The maximum zone-centre phonon frequency without LO shift is to be calculated with PET-OMAD-S in UPET 0.3.1, one crystal at a time, until one of 12 crystals of space group Pmm2 that contain sulfur is found with a value of 261 cm⁻¹, within 9 cm⁻¹. Before the search starts, the bulk modulus of the candidates is already available from earlier calculations. The values are collected here.

```
candidate     bulk modulus (GPa)
ScAuTeS                       48
ScAgTeS                       53
Cd2Hg2Te2SeS                  46
Sr2VInS6                      49
HgPbTeS                       30
CdHgTeS                       48
HgSnTeS                       32
Mg2Hg2Te2SeS                  43
BeCdSeS                       68
LiScTeS                       53
Cd8Te6SeS                     43
PdPtS2                       116
```

For crystals of space group Pmm2 that contain sulfur, earlier results suggest that the bulk modulus and the maximum zone-centre phonon frequency without LO shift mostly rise together. Candidates with a higher bulk modulus are therefore expected to have a higher maximum zone-centre phonon frequency without LO shift.

Starting with BeCdSeS, the calculated maximum zone-centre phonon frequency without LO shift is 514 cm⁻¹.

The value is too high. We move to a lower bulk modulus and take HgPbTeS (30 GPa), which gives 239 cm⁻¹.

The straight line through the two latest results reaches the target at a bulk modulus near 33 GPa, so HgSnTeS, at 32 GPa the nearest remaining choice, is calculated next. It gives 205 cm⁻¹.

The rule of thumb fails for HgSnTeS, whose result moved away from the target. The bulk modulus is not all that counts, and further candidates are tried. Because the last result falls short of the target, Cd2Hg2Te2SeS is taken next for its higher bulk modulus of 46 GPa. Its result is 266 cm⁻¹.

The search stops at Cd2Hg2Te2SeS, whose value of 266 cm⁻¹ is close enough to 261 cm⁻¹. It took four runs.